Tuning the density of CdCu2SnSe4 (I-42m) through the share of Se replaced by S

Aim: find the share of Se replaced by S at which CdCu2SnSe4 (I-42m) has a density of 5.3 g/cm³, within 0.1 g/cm³, using r2SCAN in the unnamed code. We can run at 0, 25, 50, 75 and 100 % only.

A first run at 75 % yields 5.0 g/cm³.

The result is too low. To find the direction, a second run is made at 25 %, which gives 5.5 g/cm³.

From the last two runs, a straight line points to about 45 %. Running at the nearest setting, 50 %, gives 5.3 g/cm³.

With this result inside the tolerance, the search is complete.